For LiIO3 (P6_3), the strain along [0001] under uniaxial stress was sought at which the minimum optical phonon frequency equalled 108.80 cm⁻¹ to within 0.40 cm⁻¹. The runs used PBEsol in Quantum ESPRESSO 7.5. Calculations could be carried out only at -1, 0, +1 and +2 %.

The search began at +2 %, which gave 105.85 cm⁻¹. A value that was too low came from the first run, which had used the setting at the end of the range. The search therefore continued with +1 % on the only side left, and this run gave 108.87 cm⁻¹.

This value was accepted as within the tolerance, which ended the search. An interpolation between the runs placed the exact value of 108.80 cm⁻¹ at about +1.02 %.